Crystals that contain caesium screened for a given band gap

A band gap of 2.0 eV, within 0.1 eV, is looked for among 13 crystals that contain caesium. Candidates are calculated singly with SCAN in VASP. The calculations were done on structures that had previously been relaxed with r2SCAN.

The mean atomic mass is already known for each candidate and is listed below.

```
candidate,mean atomic mass (u)
CsLaNb2O7 (P4/mmm),51.8
CsRbGa2S4 (C2),60.8
CsCu4As3 (P4/mmm),76.5
CsScNb2O7 (P4/mmm),43.2
CsAgMoS4 (F-43m),66.4
Cs2TeI6 (Fm-3m),128.3
CsAuI3 (I4/mmm),142.1
CsAuBr3 (I4/mmm),113.9
Cs2Pd2PtS4 (Fmmm),89.1
CsRbPdBr3Cl3 (C2),74.5
CsRbAs2O4 (Pmc2_1),54.0
Cs2LiLaCl6 (Fm-3m),62.4
CsRbPdCl6 (F-43m),59.7
```

Among crystals that contain caesium, a higher mean atomic mass has mostly been found together with a smaller band gap in earlier results. The choice of the next candidate was guided by this. First, CsAuI3 is tried, giving 0.8 eV. Too low a value is found, so the search moves to a lower mean atomic mass. For CsAuBr3, with 113.9 u, 0.7 eV is obtained. With CsAuBr3, the result moved away from the target instead of toward it. The mean atomic mass is evidently not all that counts, and further candidates are tried. With the result below the target, Cs2Pd2PtS4 is calculated next, as its mean atomic mass of 89.1 u is lower. This yields 1.5 eV. Fitting a straight line to the last two results gives a mean atomic mass of about 73.6 u. So CsRbPdBr3Cl3 is next, at 74.5 u. Its result is 0.9 eV. Against the rule of thumb, CsRbPdBr3Cl3 led further from the target, which shows that more than the mean atomic mass matters. The search is continued nonetheless. With the result below the target, CsLaNb2O7 is calculated next, as its mean atomic mass of 51.8 u is lower. This yields 2.1 eV. This crystal matches the target of 2.0 eV within the tolerance and is taken as the result of the search.